# Finding the pressure that gives In (I4/mmm) a set c-axis product of resistivity and mean free path

We want the pressure at which the c-axis product of resistivity and mean free path of In (I4/mmm) reaches 7.49 ×10⁻¹⁶ Ω m², within 0.06 ×10⁻¹⁶ Ω m². PBE calculations in VASP 6.6.1 answer this. Our data set gives results at 0, 2, 4 and 8 GPa only.

At 0 GPa the calculation gives 7.88 ×10⁻¹⁶ Ω m². The first run used a setting at one end of the range and gave a value that is too high. Only settings on one side remain. The next run therefore uses 2 GPa, which gives 7.62 ×10⁻¹⁶ Ω m².

The direction is right, the step too short. At 8 GPa the result is 6.15 ×10⁻¹⁶ Ω m². Between 2 GPa and 8 GPa the value crosses the target. At 4 GPa, inside this range, we find 7.48 ×10⁻¹⁶ Ω m². This lies within the tolerance of the target, so the search ends.